## Finding a crystal with a chosen Young's modulus among crystals of space group Pm

The search covers 11 crystals of space group Pm. Its aim is a Young's modulus of 129 GPa, within 8 GPa. Each step is one calculation with MACE-MPA-0 in MACE. The volume per atom of every candidate is known from earlier calculations. It is listed below.

```
candidate      volume per atom (Å³)
HfTiNi2Si4                    14.22
CoPt3Si2Ge2                   15.07
PtIr3Si2Ge2                   15.37
Zr4HfTiN6                     11.72
NiPd2IrGe4                    15.67
Zn6TeSe3S2                    23.40
Ge2BiSb3Te8                   30.88
NbMo2CN2                      11.14
NaLiSc2Hf4O12                 11.91
CoPdSiGe                      13.97
NaLiMn2S4                     21.91
```

For crystals of space group Pm, the volume per atom and the Young's modulus tend to move in opposite directions. A larger volume per atom usually means a lower Young's modulus. The search uses this pattern. The calculation for CoPt3Si2Ge2 comes first. Its Young's modulus is 170 GPa. The target is lower. Hence NiPd2IrGe4 is tried, whose volume per atom is larger at 15.67 Å³. Its value is 129 GPa. The crystal matches the target within the tolerance. No further candidates are needed.